# Screening crystals of three elements for a target volume per atom

Which of 10 crystals of three elements has a volume per atom of 16.40 Å³, within 0.30 Å³? The volume per atom is calculated with PBEsol in Quantum ESPRESSO 7.5, one candidate at a time.

Each candidate's mean atomic mass is known beforehand and listed below.

\begin{tabular}{lrr}
\hline
candidate & structure & mean atomic mass (u) \\
\hline
Ca2AuN & Cmcm & 72.8 \\
Cr3MoSi4 & R3 & 45.5 \\
ZrTi3Si8 & Amm2 & 38.3 \\
Zr2TeN2 & P6\_3/mmc & 67.6 \\
ZrTi2N3 & C2/m & 38.2 \\
Ta2CuIr & I4/mmm & 154.4 \\
ZnSnN2 & R-3m & 53.0 \\
ZrHf3N4 & R-3m & 85.3 \\
ZrTiO4 & P4/nbm & 33.8 \\
NaLi3I4 & Pm-3m & 68.9 \\
\hline
\end{tabular}

The choice is guided by earlier results for crystals of three elements: where the mean atomic mass is higher, the volume per atom is mostly larger as well. ZrTiO4 comes first and gives 10.37 Å³. Too low, hence a higher mean atomic mass. Ca2AuN, at 72.8 u, gives 19.11 Å³. A straight line through the last two points calls for a mean atomic mass of about 60.7 u. Zr2TeN2, whose mean atomic mass is 67.6 u, comes nearest and gives 16.31 Å³. With the result inside the tolerance of the target, this crystal is the one sought. The search took three runs.